We want the strain along [001] under uniaxial stress that brings the uniaxial stress of ZrAl (P4/mmm) to 1.622 GPa. A deviation of up to 0.200 GPa is accepted. The runs use r2SCAN, in VASP 6.6.1. Bear in mind that the runs are limited to -1.6, -0.8, +0.8 and +1.6 %.

The first run is at -1.6 %. It gives -1.810 GPa. So far the value is too low. Since more stretching needs more tensile stress, the search moves to -0.8 %. The result is -0.868 GPa. Fit a straight line to the last two points. It meets the target at about +1.31 %. So the next run is at +1.6 %, the nearest setting, and gives 1.483 GPa. This is within the tolerance, so the search ends.